ZnCuS2 (P3m1): locating the biaxial strain in the (0001) plane that yields a chosen volume per atom

Target for this series: a volume per atom of 18.48 Å³ for ZnCuS2 (P3m1), within 0.03 Å³, by adjusting the biaxial strain in the (0001) plane. Calculations are done with PBEsol in VASP. Calculations could be carried out only at the following settings: 0, +1, +2 and +3 %.

Starting at 0 %, the calculation yielded 18.03 Å³.

It is known that stretching a crystal usually gives it more volume. As the present value is too low, the search moved to +2 %, which gave 18.50 Å³. This result falls within the accepted tolerance around the target of 18.48 Å³. No further setting was tested.